Selection of a crystal with a chosen formation energy from crystals that contain tantalum

Which of 13 crystals that contain tantalum has a formation energy of −0.52 eV/atom, within 0.05 eV/atom? The formation energy is calculated with r2SCAN in GPAW, one candidate at a time.

Earlier calculations provide the following volume per atom for the candidates.

```
candidate           volume per atom (Å³)
TaNbSi2 (P4/mmm)                   16.95
TaVN2 (Pmm2)                        9.76
TaSiGe (F222)                      15.47
Ta3Rh (Cu3Au type)                 17.18
Ta6WGe7 (C2/m)                     17.57
Ti3TaSi3Ge (Pm)                    15.12
HfTiTa2Si8 (Cm)                    15.10
Ta3Nb3AsP5 (Cm)                    16.14
YTaGa3Ag3 (P-4m2)                  18.38
HfTaNb2C4 (Cmmm)                   11.48
La2YTaO7 (Cmmm)                    14.74
TaVW2 (Pmmm)                       15.82
TaSi2 (P6_222)                     14.48
```

Among crystals that contain tantalum, a larger volume per atom has mostly gone with a higher formation energy in earlier results. The choice of candidates follows this.

For the first candidate, Ta3Rh, the calculated formation energy is −0.06 eV/atom. A value above the target calls for a smaller volume per atom. The choice is Ta3Nb3AsP5, whose volume per atom is 16.14 Å³, and its result is −1.01 eV/atom. A straight line through the last two results puts the target at a volume per atom of about 16.68 Å³. Of the remaining candidates, TaNbSi2 is nearest, with 16.95 Å³. It gives −0.15 eV/atom. The search ends without a match. From the results so far and the rule guiding the search, the wanted crystal should have a volume per atom between 16.14 Å³ and 16.95 Å³. None of the untried candidates falls in that interval. The closest result was that of TaNbSi2, at −0.15 eV/atom.